The aim is to find the strain along [100] under uniaxial stress that gives ZnSiO3 (Imm2) a minimum direct gap of 2.553 eV, within 0.006 eV. This is worked out with a series of calculations using PBEsol in GPAW. The choice is limited to the settings that can actually be calculated, namely -1.2, 0, +1.2 and +2.4 %.

To begin with, a run at 0 % gives 2.513 eV.

The value is below the target, and it is not yet clear which way the setting should change. At +1.2 % the result is 2.555 eV. That is within the tolerance, so the search ends here after two runs.